**Tuning the lattice parameter c of Lu (hcp) by pressure**

Target: lattice parameter c of 5.14 Å for Lu (hcp), within 0.01 Å. Setting to vary: pressure. Calculations with PBEsol in the unnamed code. The available settings are 0, 2, 4 and 8 GPa. Nothing in between can be run.

Started at 0 GPa. Result: 5.34 Å. 2 GPa is next, because pressure usually shortens the lattice parameters and the value so far is too high. It gives 5.28 Å. From a straight line through the last two results: about 6.7 GPa. Nearest setting, 8 GPa, gives 5.14 Å. Close enough to 5.14 Å. Search done after three runs.